Using PBE in the unnamed code, we searched for the strain along [100] under uniaxial stress that brings the minimum optical phonon frequency of Pb2BrClF2 (P4mm) to 26.61 cm⁻¹, with a tolerance of 0.30 cm⁻¹. The set of settings we were able to run comprises -3, -1.5, 0 and +1.5 % and nothing else.

A first run at -3 % yielded 27.22 cm⁻¹. After the first run, made at an extreme of the range, came out too high, the direction of the search was fixed, and the following run at -1.5 % produced 26.58 cm⁻¹. That is close enough to the target of 26.61 cm⁻¹, and no further runs were needed. Exactly 26.61 cm⁻¹ would, on interpolating between the runs, be reached at about -1.57 %.